### Search among crystals of four elements for a target formation energy

The task is to pick out, from 13 crystals of four elements, a crystal whose formation energy is −0.257 eV/atom within 0.060 eV/atom. Candidates are run one after another with r2SCAN in GPAW 26.7.0. From previous calculations, the volume per atom of each candidate is as follows.

```
candidate    structure  volume per atom (Å³)
Ge2Sb2Te3S2         Cm                 29.90
ZrHfAlN3          P3m1                 10.80
ZrTeH2O6           R-3                  9.08
ZnCuSn2O6           R3                 11.32
K2AuSbCl6        Fm-3m                 29.66
AlGa4InSb6        P3m1                 29.80
ZrMoSiGe          Pmmm                 16.56
Sn4Te2SeS           Pm                 30.25
SrLaAuSi3         Amm2                 23.19
Na4Mg4Sb3P          Cm                 30.30
Pb3TeSeS          P3m1                 30.05
CaMg2CdSe4          Cm                 29.10
CsMgAgSe2        P-4m2                 31.36
```

Within crystals of four elements, earlier results suggest that a larger volume per atom mostly means a higher formation energy. Candidates picked with that in mind. Run 1: Ge2Sb2Te3S2, with a formation energy of −0.068 eV/atom. Too high, so next a crystal with a smaller volume per atom: CaMg2CdSe4 (volume per atom 29.10 Å³), which gives −1.400 eV/atom. That is below the target. Moved to a larger volume per atom with AlGa4InSb6, at 29.80 Å³. Result: −0.225 eV/atom. This is the crystal sought (target −0.257 eV/atom). Search stopped after three runs.